Controlling the lattice parameter b of Si (C2/m) through the share of Si replaced by C

To determine the share of Si replaced by C at which Si (C2/m) attains a lattice parameter b of 2.9871 Å, within 0.0600 Å, a series of Tersoff calculations was carried out in LAMMPS. Only the settings 0, 12.5, 50, 75 and 100 % can be examined, as the runs are restricted to these values.

The first calculation, at 100 %, gives 2.5591 Å. With the first run placed at one end of the range of settings and its result too low, the remaining candidates all lay on one side, and the following run, at 50 %, gave 3.1425 Å. Drawing a straight line through the last two points suggests a setting of about 63 %. The calculation at 75 %, the nearest possible value, gives 2.9475 Å. That result falls within the tolerance, which brought the search to an end.